**Locating a required minimum direct gap among crystals of space group R3m**

Among 13 crystals of space group R3m, a crystal with a minimum direct gap of 2.18 eV, within 0.08 eV, is sought. Candidates are calculated one after another with vdW-DF-C09, using SIESTA 5.4.2. The following table gives, for each candidate, the mean nearest-neighbour distance taken from earlier calculations.

| candidate | mean nearest-neighbour distance (Å) |
|---|---|
| ZnCdTe2 | 2.7119 |
| GeBi2Te3Se | 3.0065 |
| WSeS | 2.4636 |
| SnPb4TeSe4 | 3.0755 |
| Ge2Sb2Te4S | 2.8966 |
| MgAlGaO4 | 1.9377 |
| SbAsTe2Se | 2.9191 |
| WS2 | 2.4163 |
| InSb3Se6 | 2.8280 |
| LiSbSeO | 2.4975 |
| Al2TeSe | 2.5721 |
| GeS | 2.6091 |
| Zn2SeS | 2.3438 |

Among crystals of space group R3m, earlier results indicate that a larger mean nearest-neighbour distance mostly goes with a smaller minimum direct gap. The search uses this as a guide. Beginning with Ge2Sb2Te4S, the calculation yields a minimum direct gap of 0.52 eV. Since the value falls short of the target, the next candidate should have a smaller mean nearest-neighbour distance. The calculation for Zn2SeS, whose mean nearest-neighbour distance is 2.3438 Å, gives 1.59 eV. A straight line through the last two results puts the target at a mean nearest-neighbour distance of about 2.0390 Å. Of the remaining candidates, MgAlGaO4 comes closest (1.9377 Å), and it gives 2.81 eV. The search is concluded without a match. On the basis of the results so far and the rule guiding the search, the desired crystal should have a mean nearest-neighbour distance between 1.9377 Å and 2.3438 Å, yet none of the untried candidates falls within that interval. The closest result was that of Zn2SeS, at 1.59 eV.